The question is which biaxial strain in the (001) plane gives CuAg4AuSn4 (Pm) a volume per atom of 22.219 Å³, to within 0.020 Å³. I answered it with MACE-MPA-0 calculations in MACE. Runs are only available at -2, -1, 0, +1 and +2 %.

First run at 0 %, result 21.959 Å³. So far the result is too low. Because stretching a crystal usually gives it more volume, the setting moves to +1 %, which gives 22.088 Å³. A straight line through the last two runs reaches the target at about +2.0 %. The nearest available setting is +2 %, which gives 22.227 Å³. That is close enough, so the search stops after three runs.